# Finding the strain along [001] under uniaxial stress that gives SnSeS (P2/m) a chosen band gap

We want the strain along [001] under uniaxial stress at which SnSeS (P2/m) has a band gap of 0.654 eV, within 0.008 eV. To find it, runs are made with PBE+D3 in GPAW. Calculations can be run only at the following settings: 0, +1, +2 and +3 %.

At 0 %, the starting point, the result is 0.760 eV.

With the first setting already at the limit of the range and its result too high, every remaining candidate lies on one side. Next in line is +1 %, with a result of 0.703 eV.

The last two points, joined by a straight line, reach the target at about +1.9 %. The closest available setting, +2 %, gives 0.650 eV.

The value lies inside the tolerance, so the search finishes with three runs.